We determine the share of La replaced by Y at which the lattice parameter a of La3NbO7 (Cmcm) reaches 10.5197 Å within 0.0100 Å, using PBEsol calculations in VASP 6.6.1. Calculations are available only at the following settings: 0, 33.3, 66.7, 83.3 and 100 %.

An initial run at 0 % gives 11.0988 Å. With the first result, obtained at the end of the range, exceeding the target, the remaining candidates all lie on one side. 33.3 % follows and yields 10.7770 Å. A straight line through the last two runs reaches the target at about 60 %. The nearest available setting, 66.7 %, gives 10.5673 Å. Proceeding in the same direction to 100 % gives 10.4843 Å. The linear estimate is 86 %. The nearest setting, 83.3 %, is calculated next and gives 10.5169 Å. This lies within the tolerance, and the search ends.